Target volume per atom for HfC (rock salt): a search over biaxial strain in the (110) plane

Question: what biaxial strain in the (110) plane gives HfC (rock salt) a volume per atom of 12.683 Å³, within 0.020 Å³? The runs below use PET-MAD-S 1.6 as implemented in UPET. The settings I can compute are limited to -1, -0.5, 0, +0.5 and +1 %.

Run one, at 0 %: 12.501 Å³. My current result is too low, and stretching a crystal usually gives it more volume. I therefore chose +1 % and obtained 12.693 Å³. The value is close enough to 12.683 Å³, so I end the search after two runs.